A target volume per atom among crystals of space group Pmmm

We look for a crystal among 13 crystals of space group Pmmm whose volume per atom is 12.40 Å³, to within 0.30 Å³. Candidates are calculated one by one with PBEsol in VASP.

The mean atomic mass of each candidate is already known and is listed below.

```
candidate  mean atomic mass (u)
TiNbV2Si4                 44.37
NbMoB4                    38.68
MgHg3O4                   86.26
TiNbW2O8                  53.04
MnCrB4                    25.03
HfW3O8                    71.50
AgPt                     151.48
Zr3NbO8                   41.21
SrCaCo2O5                 36.17
HfTaB4                    67.11
HfRu2W                   141.12
V2Ni5Pd5                  77.29
FeCoPtRh                 103.19
```

The choice is guided by what earlier results show for crystals of space group Pmmm: where the mean atomic mass is higher, the volume per atom is mostly larger as well.

We start with NbMoB4. Its volume per atom is 8.86 Å³.

Since the value falls short of the target, FeCoPtRh was taken next because of its higher mean atomic mass of 103.19 u. The result is 12.74 Å³.

A straight line through the two latest results meets the target at a mean atomic mass of about 97.54 u, so the next candidate is MgHg3O4, at 86.26 u. It yields 13.30 Å³.

The result for MgHg3O4 moved away from the target, against the rule of thumb, so the mean atomic mass is not all that counts. The search continues. Since the result exceeds the target, the next choice is HfW3O8, whose mean atomic mass of 71.50 u is lower. It yields 11.41 Å³.

The last two results, joined by a straight line, suggest a mean atomic mass of about 79.23 u. Among those left, V2Ni5Pd5 (77.29 u) is closest. The result is 12.49 Å³.

This crystal is the one the search was for. It took five runs to find it.